## Control of lattice parameter c in MgZnSe2 (R3m) by pressure

Calculations with PBEsol+D3(BJ) in GPAW 26.7.0 are used to find the pressure that brings the lattice parameter c of MgZnSe2 (R3m) to 19.42 Å within 0.03 Å. Calculations are available only at the following settings: 0, 1.5, 3, 4.5 and 6 GPa.

The first run, at 0 GPa, gives 19.93 Å. With the result too high, the next setting is chosen on the side indicated by physics: pressure usually shortens the lattice parameters. The run at 3 GPa returns 19.65 Å. The linear estimate based on the last two runs is approximately 5.5 GPa. The closest setting that can be used is 6 GPa, and it yields 19.41 Å. This satisfies the tolerance, and the search is concluded.